Strain along a shortest lattice vector under uniaxial stress and the minimum direct gap of GeBi2Te4 (single layer)

Search log for GeBi2Te4 (single layer): which strain along a shortest lattice vector under uniaxial stress gives a minimum direct gap of 0.758 eV, with a tolerance of 0.003 eV? Each point is an r2SCAN calculation in GPAW. Runs can be done at -1, 0, +1 and +2 % only.

Starting point 0 % yields 0.752 eV. This falls short of the target, but a single result does not fix the direction, so the second calculation is placed at +2 %. It comes out at 0.648 eV. The last step moved away from the target, so the search turns to −1 % on the opposite side, with 0.760 eV. Close enough to 0.758 eV. Done after three runs.